The question was which of 16 films that contain bromine reaches an electron affinity of 4.47 eV within 0.10 eV, and we answered it by calculating one candidate at a time with PBEsol in VASP 6.6.1. From earlier calculations, the candidates have the following values of band gap.

```
candidate,crystal structure,film,band gap (eV)
Tl3IBr2(11-20),P-6m2,9.1 Å,2.3
RbKIBr(110),P4/mmm,13.8 Å,4.0
Rb2IBr(110),P4/mmm,10.6 Å,4.0
Ba3BrCl5(10-10),–,"14 Å, Br at the surface",4.4
Cs2MgCdBr6(10-10),P-3m1,13.1 Å,3.4
Cd2AsBr(11-20),P3m1,8.3 Å,0.4
Li2IBr(11-20),–,"8 Å, I at the surface",4.5
Mg3H2Br2Cl2(100),–,"7 Å, Br at the surface",4.2
PbBr2(100),rutile,7.0 Å,2.9
Sr4H7Br(001),–,"14 Å, Br at the surface",3.1
Ca2Si2As3Br3(010),Cm,8.2 Å,1.1
CsRbSiI5Br(010),Imm2,7.9 Å,0.7
AlAuAsBr(010),Cc,13.7 Å,1.8
CsCdBr3(10-10),P6_3/mmc,6.6 Å,3.2
LiCuBr2(100),Pmn2_1,4.0 Å,2.6
K2BrCl(11-20),R-3m,9.0 Å,4.1
```

In earlier results for films that contain bromine, the electron affinity was mostly smaller where the band gap was larger. The search uses this as a guide. We started with LiCuBr2(100), which gives 2.80 eV. The value is below the target, and the next candidate therefore has a smaller band gap. For Cd2AsBr(11-20), with 0.4 eV, the result is 4.54 eV. The result falls within the tolerance, so this is the crystal the search was looking for.